**A target formation energy among crystals that contain gallium**

Which of these 16 crystals that contain gallium reaches a formation energy of -1.0032 eV/atom? A miss of up to 0.0900 eV/atom is allowed. We compute the formation energy of one candidate after another, using HSE06 in VASP.

We start from known values. Earlier calculations give the volume per atom listed here for each candidate.

```
candidate                  volume per atom (Å³)
GaBiTeO6 (P312)                            12.8
Zn2GaPN4 (I-4)                             10.6
TaNb3Ga4O16 (C2)                           10.6
Mg2GaAgS4 (I-42m)                          22.2
Ga8Sb7P (P3m1)                             27.7
Ga2SiSe (I-42d)                            23.1
GaInAs2 (P3m1)                             25.7
GaAgHg2Te4 (I-42m)                         33.1
LaGaO3 (cubic perovskite)                  11.6
Li2Ga2TeO3 (C2)                            17.3
Ga6SbAs4P (P3m1)                           23.4
Sc2GaInN4 (P4mm)                           11.3
AlGaAg2Se4 (I-4)                           24.9
LiGaHg2Te4 (I-4)                           32.3
Ga3InSb4 (P-43m)                           30.4
Al4GaSb2As3 (I-4m2)                        25.2
```

Earlier results for crystals that contain gallium show a pattern. Those with a larger volume per atom mostly have a higher formation energy. This guides our choice.

First up is Ga3InSb4, with a result of -0.2306 eV/atom.

That is too high. So we pick a crystal with a smaller volume per atom: Ga2SiSe, whose volume per atom is 23.1 Å³. It gives -0.3073 eV/atom.

Too high. The next candidate should have a smaller volume per atom. We take Li2Ga2TeO3 (17.3 Å³), which gives -1.6709 eV/atom.

Drawing a straight line through the last two results suggests a volume per atom of about 20.1 Å³. Next is Mg2GaAgS4, which comes nearest with 22.2 Å³. It returns -1.0930 eV/atom.

That matches -1.0032 eV/atom. The search ends after four runs.